Among 12 films with (11-20) faces that contain arsenic, we look for one with an electron affinity of 3.931 eV, within 0.040 eV. The electron affinity is calculated for one candidate at a time with PBE in VASP. The table below gives the mean nearest-neighbour distance for each candidate, taken from earlier calculations.

| candidate | crystal structure | film | mean nearest-neighbour distance (Å) |
|---|---|---|---|
| AlGa2In2As5(11-20) | R3m | 8.4 Å | 2.52 |
| Ga2SbAs(11-20) | R3m | 4.2 Å | 2.50 |
| Mg2AsI(11-20) | R3m | 11.2 Å | 2.61 |
| PbSbAsO6(11-20) | P312 | 10.4 Å | 1.93 |
| Al5As4P(11-20) | R3m | 8.0 Å | 2.42 |
| AlGaAsN(11-20) | P3m1 | 9.0 Å | 2.03 |
| SrIn2As2(11-20) | P6_3/mmc | 8.6 Å | 2.73 |
| Al2Ga2AsP3(11-20) | R3m | 5.9 Å | 2.37 |
| Al3Sb2As(11-20) | P3m1 | 8.6 Å | 2.57 |
| In2SbAs(11-20) | R3m | 9.1 Å | 2.72 |
| Ga2In3As4P(11-20) | R3m | 6.3 Å | 2.53 |
| Al2Ga2InAs5(11-20) | R3m | 6.2 Å | 2.49 |

In earlier results for films with (11-20) faces that contain arsenic, the mean nearest-neighbour distance and the electron affinity have mostly moved in opposite directions, so that a larger mean nearest-neighbour distance meant a smaller electron affinity. The search follows this trend.

1. We start with Al2Ga2InAs5(11-20). Its electron affinity is 4.739 eV.
2. Too high, so we move to a larger mean nearest-neighbour distance. The choice is SrIn2As2(11-20), whose mean nearest-neighbour distance is 2.73 Å, and its result is 3.395 eV.
3. A linear estimate from the two latest results suggests a mean nearest-neighbour distance of roughly 2.63 Å. Among those not yet tried, Mg2AsI(11-20) is nearest, with 2.61 Å. Its result is 3.704 eV.
4. Joining the last two results with a straight line points to a mean nearest-neighbour distance near 2.52 Å. The closest remaining candidate is AlGa2In2As5(11-20), at 2.52 Å, which yields 3.958 eV.

The target of 3.931 eV has now been reached closely enough, and this crystal ends the search after four runs.